At which strain along [001] under uniaxial stress does the uniaxial stress of PbTiO3 (P4mm) reach 0.148 GPa, within 0.020 GPa? I answer this with PET-MAD-S 1.6 calculations in UPET 0.3.1. For this exercise, runs are possible at -1, -0.5, +0.5 and +1 % only.

I start at -1 % and get -0.171 GPa. The value so far is too low. Since more stretching needs more tensile stress, I know which side to search on, and I try -0.5 % next. It gives -0.058 GPa. By a straight line through the two most recent points, the target lies at about +0.41 %. At +0.5 %, the closest setting I can use, I get 0.144 GPa. Close enough: the search finishes here, after three runs in total.